Finding the biaxial strain in the (001) plane that gives ZrHf4N5 (Immm) a chosen density

We want to know at which biaxial strain in the (001) plane the density of ZrHf4N5 (Immm) reaches 12.45 g/cm³, within 0.01 g/cm³. We answer this with PET-OMAD-S calculations in UPET. Runs are available at 0, +0.5, +1 and +1.5 % and at no other settings.

Starting at 0 %, we get a result of 12.69 g/cm³. The value obtained so far is too high. Since stretching a crystal usually lowers its density, the next run uses +0.5 %, which gives 12.61 g/cm³. At +1.5 %, the available setting closest to the linear estimate of +1.50 % from the last two runs, the result is 12.45 g/cm³. The result is close enough to the target of 12.45 g/cm³, and no further runs are needed.